**Searching among films with (010) faces that contain carbon for a given surface energy**

The task is to find, among 13 films with (010) faces that contain carbon, a crystal whose surface energy is 1.009 J/m² within 0.100 J/m². Each candidate is calculated in turn with PBEsol, using VASP. From earlier calculations, the mean nearest-neighbour distance of each candidate is already known, as listed below.

```
candidate,crystal structure,film,mean nearest-neighbour distance (Å)
Ta3Nb2C5(010),Immm,8.9 Å,2.1263
Hf3Ti2C5(010),Immm,6.8 Å,2.1903
CaMgC2N4(010),C2/m,5.2 Å,1.4739
KSeCN(010),Pbcm,6.7 Å,1.7276
Hf2CN(010),Pmmn,4.5 Å,2.1872
Zr3Hf3SiC2N3(010),Cm,15.0 Å,2.2066
Si4GeC(010),Imm2,3.7 Å,2.2030
Ti5VC6(010),C2/m,13.6 Å,2.0748
CaC2(010),C2/c,8.2 Å,1.6667
Ta2VC3(010),Immm,6.5 Å,2.0964
W6C5(010),C2/m,13.7 Å,2.1218
Rb4PdPtC4(010),C2/m,5.3 Å,2.0586
HfNb2CN2(010),Imm2,4.4 Å,2.1568
```

Previous results for films with (010) faces that contain carbon suggest that a larger mean nearest-neighbour distance generally accompanies a higher surface energy. The choice of candidate is guided by this.

The first candidate is Ti5VC6(010), whose surface energy comes out at 3.822 J/m². Too high, so a smaller mean nearest-neighbour distance is wanted. We take CaMgC2N4(010) (1.4739 Å), which yields 0.670 J/m². Too low, so a larger mean nearest-neighbour distance is wanted. We take CaC2(010) (1.6667 Å), which yields 0.924 J/m². This is the crystal that meets the target of 1.009 J/m², and we stop after three runs.